For NiSi2 (fluorite), we look for the biaxial strain in the (110) plane that brings the density to 4.77 g/cm³, within 0.01 g/cm³. Each setting is calculated with PBEsol, using VASP. The available settings are 0, +0.75, +1.5 and +2.25 %. Runs at other values are not possible.

A first calculation at 0 % gives 4.87 g/cm³. So far the result is too high. From physics we know that stretching a crystal usually lowers its density. Following that, the next run is at +0.75 %, which gives 4.84 g/cm³. A straight line through the last two runs reaches the target at about +2.50 %. The nearest available setting is +2.25 %, which gives 4.75 g/cm³. The target lies between the results at +0.75 % and +2.25 %, so the next run is at +1.5 %, between them. It gives 4.80 g/cm³. Result: no setting found. Between +1.5 % and +2.25 % there is no further setting to try, and the target 4.77 g/cm³ lies between their results without either being within the tolerance. Closest: +2.25 %, 4.75 g/cm³. Estimated crossing by a straight line: about +1.95 %.